Task: find the pressure at which the maximum atomic spin moment of Mn2BiCl (P-6m2) reaches 3.85 μB, within 0.02 μB. Calculations use PBE in ABINIT 10.8.3. The search is confined to 0, 1.5, 3 and 6 GPa, since runs are possible at these settings only.

The first run, at 6 GPa, gives 3.57 μB. Setting 3 GPa was chosen next. The first run, at the end of the available range, had given a value below the target, which leaves only settings on one side. The run with 3 GPa gives 3.85 μB. This is within tolerance of the target, and the search ends.